To find the biaxial strain in the (001) plane at which GeO2 (C2/c) has a volume per atom of 16.345 Å³ (within 0.030 Å³), I ran a series of PBE calculations with VASP. Keep in mind that the available settings are limited to -0.8, 0, +0.8 and +1.6 %.

The first run, at +1.6 %, gives 17.038 Å³. The value so far is too high, and since stretching a crystal usually gives it more volume, the next setting to try is +0.8 %, which gives 16.795 Å³. From a straight line through the last two runs, the target should be met at around −0.68 %. The closest setting is −0.8 %, and it gives 16.340 Å³. That meets the target within the tolerance, so we can stop here.